**Density of AlSb (zinc blende) versus pressure: search for a target value**

The aim is to find the pressure at which the density of AlSb (zinc blende) reaches 4.489 g/cm³, within 0.030 g/cm³. Calculations with PBEsol in VASP 6.6.1 are used. Runs can be made at 0, 2, 4 and 8 GPa and at no other settings.

A first run at 0 GPa gives 4.210 g/cm³. As the value is too low and pressure raises the density, the next run uses 4 GPa. The result is 4.490 g/cm³. The result meets the target of 4.489 g/cm³ within tolerance, so the search stops here, after two runs. Exactly 4.489 g/cm³ corresponds, by interpolation, to about 3.99 GPa.